The target is a density of states near the Fermi level of 0.46 states/eV per atom, within 0.03 states/eV per atom, among 14 films that contain iridium. Calculations with r2SCAN in VASP 6.6.1 were done for one candidate at a time.

The following table shows the mean nearest-neighbour distance of each candidate, which was obtained in earlier calculations.

```json
[
  {"candidate": "Al2RhIr(110)", "crystal structure": "P4/mmm", "film": "10.5 Å", "mean nearest-neighbour distance (Å)": 2.537},
  {"candidate": "PdIr5(10-10)", "crystal structure": "P-3m1", "film": "4.7 Å", "mean nearest-neighbour distance (Å)": 2.580},
  {"candidate": "Al2CuIr(110)", "crystal structure": "Cmme", "film": "4.3 Å", "mean nearest-neighbour distance (Å)": 2.490},
  {"candidate": "Al3Ir(11-20)", "crystal structure": "R-3m", "film": "7.2 Å", "mean nearest-neighbour distance (Å)": 2.563},
  {"candidate": "IrRu(10-10)", "crystal structure": "P-3m1", "film": "4.7 Å", "mean nearest-neighbour distance (Å)": 2.606},
  {"candidate": "PtIrSiGe(100)", "crystal structure": "Pmn2_1", "film": "3.6 Å", "mean nearest-neighbour distance (Å)": 2.373},
  {"candidate": "PdIrGe(100)", "crystal structure": "P4/nmm", "film": "7.7 Å", "mean nearest-neighbour distance (Å)": 2.447},
  {"candidate": "Ta2NbIr(110)", "crystal structure": "Heusler", "film": "9.0 Å", "mean nearest-neighbour distance (Å)": 2.707},
  {"candidate": "Al4CoIr2(0001)", "crystal structure": "R-3m", "film": "6.6 Å", "mean nearest-neighbour distance (Å)": 2.470},
  {"candidate": "Zr2Ir(101)", "crystal structure": "I4/mcm", "film": "10.6 Å", "mean nearest-neighbour distance (Å)": 2.691},
  {"candidate": "IrWO4(010)", "crystal structure": "Cmmm", "film": "10.0 Å", "mean nearest-neighbour distance (Å)": 1.962},
  {"candidate": "IrGe(010)", "crystal structure": "Pnma", "film": "5.3 Å", "mean nearest-neighbour distance (Å)": 2.427},
  {"candidate": "IrMo(001)", "crystal structure": "Pmma", "film": "4.8 Å", "mean nearest-neighbour distance (Å)": 2.651},
  {"candidate": "ZrIr2MoSi2(100)", "crystal structure": "Pmn2_1", "film": "7.6 Å", "mean nearest-neighbour distance (Å)": 2.436}
]
```

Earlier results for films that contain iridium show that those with a larger mean nearest-neighbour distance mostly have a higher density of states near the Fermi level, and this was used to guide the choice of candidates.

The first candidate is IrWO4(010), and its density of states near the Fermi level comes out as 0.36 states/eV per atom. As this is too low, a crystal with a larger mean nearest-neighbour distance was needed, and PtIrSiGe(100), at 2.373 Å, gives 0.44 states/eV per atom. This is close enough to 0.46 states/eV per atom to meet the tolerance, so this crystal is the one that was wanted.